At which biaxial strain in the (0001) plane does the volume per atom of ZnCd5Se3S3 (P3m1) reach 27.15 Å³, within 0.03 Å³? Calculations with PET-OMat-S in UPET answer this. We can compute results at -1, -0.5, 0, +0.5 and +1 %, and at no other setting.

A first run at 0 % gives 26.98 Å³.

A value that is too low calls for a change of setting. Since stretching a crystal usually gives it more volume, the change went toward +0.5 %. This gave 27.14 Å³. This is close enough to the target of 27.15 Å³. The search stops here.